Selecting from crystals that contain zinc by effective hole mass

Which of 8 crystals that contain zinc reaches an effective hole mass of 0.094 mₑ, within 0.020 mₑ? We answer this with SCAN in GPAW 26.7.0, calculating one candidate at a time. A prior relaxation with PBEsol provides the crystal structures for these calculations.

Earlier calculations give the band gap of each candidate, listed below.

```
candidate  structure  band gap (eV)
Zn3BeS4         P3m1          3.227
ZnSiN2          P3m1          1.130
Zn3CdO4        P-43m          0.658
MgZnSe2         P3m1          2.184
ZnCdHgTe3       P3m1          0.347
ZnSiN2           R3m          1.084
ZnCdHgSe3       P3m1          0.343
Zn4TeSeS2       P3m1          0.687
```

Earlier results for crystals that contain zinc show that those with a larger band gap mostly have a larger effective hole mass. This guides the choice among the candidates.

1. The search begins with Zn3CdO4, which gives 0.371 mₑ.
2. The result exceeds the target. We pick ZnCdHgSe3, with a smaller band gap of 0.343 eV, and obtain 0.110 mₑ.

That matches the target of 0.094 mₑ within the tolerance, and the search ends after two runs.